The goal is a crystal with a mean nearest-neighbour distance of 2.5600 Å, within 0.0040 Å. The candidates are 9 crystals with the Heusler structure. We compute them one after another with PET-OMAD-S in UPET.

For guidance, the known mean atomic mass of each candidate appears below.

<table>
<tr><th>candidate</th><th>mean atomic mass (u)</th></tr>
<tr><td>TiZnIr2</td><td>124.42</td></tr>
<tr><td>AlCu2Ru</td><td>63.79</td></tr>
<tr><td>TiInAu2</td><td>139.16</td></tr>
<tr><td>HfGaNi2</td><td>91.40</td></tr>
<tr><td>AlGaRu2</td><td>74.71</td></tr>
<tr><td>Al2CoCu</td><td>44.11</td></tr>
<tr><td>LiNi2Sn</td><td>60.76</td></tr>
<tr><td>LiGa2Pt</td><td>85.37</td></tr>
<tr><td>MgInNi2</td><td>64.13</td></tr>
</table>

Previous results on crystals with the Heusler structure indicate that the mean nearest-neighbour distance is mostly larger where the mean atomic mass is higher. The search relies on this trend.

We compute MgInNi2 first and obtain 2.6417 Å. The result is too high. We therefore pick a crystal with a lower mean atomic mass: Al2CoCu, at 44.11 u. It gives 2.4973 Å. We draw a straight line through the last two results. It places the target near a mean atomic mass of 52.80 u. The nearest remaining candidate, LiNi2Sn at 60.76 u, gives 2.5617 Å. The search is complete after three runs, as this crystal meets the target within the tolerance.